Lattice parameter a of Ba2Ag2SeC (P-6m2) as a function of pressure

At which pressure does Ba2Ag2SeC (P-6m2) reach a lattice parameter a of 4.3421 Å, to within 0.0010 Å? This is settled by PBEsol calculations run in GPAW. Runs can be done at 0, 0.5, 1 and 1.5 GPa only.

Starting point 0 GPa yields 4.3515 Å. With the value too high and the fact that pressure usually shortens the lattice parameters, 0.5 GPa is the next setting to run. It yields 4.3426 Å. Close enough to 4.3421 Å. Done after two runs.